Screening crystals that contain chromium for a chosen maximum atomic spin moment

Let us find, among 12 crystals that contain chromium, one whose maximum atomic spin moment is 2.48 μB within 0.10 μB. We calculate the candidates one by one with PBEsol in VASP 6.6.1.

For each candidate, the volume per atom is known from earlier calculations and is shown in the table.

```
candidate          volume per atom (Å³)
Li2CrCoO4 (C2/m)                   8.19
TaCr2AlSe6 (R3)                   19.57
ZnCr4CuO8 (I-4m2)                 10.00
Li2Cr3SeO8 (R-3m)                 10.23
MnCr3Se4 (P2/m)                   16.47
Nb2CrFe (P4/mmm)                  14.01
CrWPO (P4/nmm)                    15.82
Cr2CdS4 (spinel)                  18.72
TaNbCrN3 (P3m1)                    9.83
CrMoCN (P3m1)                      9.05
CrTlTe2 (P4/mmm)                  25.61
CrFe (CsCl type)                  10.82
```

To choose the next candidate, we use a trend from earlier results for crystals that contain chromium: where the volume per atom is larger, the maximum atomic spin moment is mostly larger too.

First up is Li2Cr3SeO8, with a result of 2.63 μB. That's above the target. Next is TaNbCrN3, whose volume per atom is smaller at 9.83 Å³, and it gives 2.12 μB. Being below the target, the result points to a larger volume per atom. For ZnCr4CuO8 (volume per atom 10.00 Å³), the calculation gave 2.53 μB. The result is close enough, so the search can stop here with this crystal.